At which biaxial strain in the (100) plane does the maximum zone-centre phonon frequency without LO shift of Si5Ge3 (Amm2) reach 492 cm⁻¹, to within 3 cm⁻¹? Calculations with Tersoff in LAMMPS 22 Jul 2025 answer this. Calculations are limited to -2, -1, 0, +1 and +2 %.

Starting at -2 %, the value comes out at 545 cm⁻¹.

-1 % comes next and gives 530 cm⁻¹. The opening run, made at the end of the range, came out too high, which left only one direction to search.

The last two runs, joined by a straight line, point to about +1.5 %. The run is made at +2 %, the nearest setting, and gives 493 cm⁻¹.

This is close enough, and the search ends.

Each run is listed below in the order it was done.

```
strain (%)  max. phonon at Γ, no LO shift (cm⁻¹)
-2                                           545
-1                                           530
2                                            493
```